Which share of Se replaced by Te gives Pb2SeS (single layer) the effective hole mass we want

For Pb2SeS (single layer), I searched for the share of Se replaced by Te that gives an effective hole mass of 0.16 mₑ, within 0.01 mₑ. The runs used PBEsol in VASP 6.6.1. Any run would have to use one of 0, 25, 50 and 75 %.

I started at 75 %. That gives 0.27 mₑ.

Since the first run already used a setting at the end of the range, there was nowhere to go but back. Its value had been too high. I moved to 25 %. That run gives 0.19 mₑ.

A straight line through the last two runs reaches the target at about 6 %. The nearest available setting is 0 %, which gives 0.16 mₑ.

That result meets the target within the tolerance. No further runs are needed.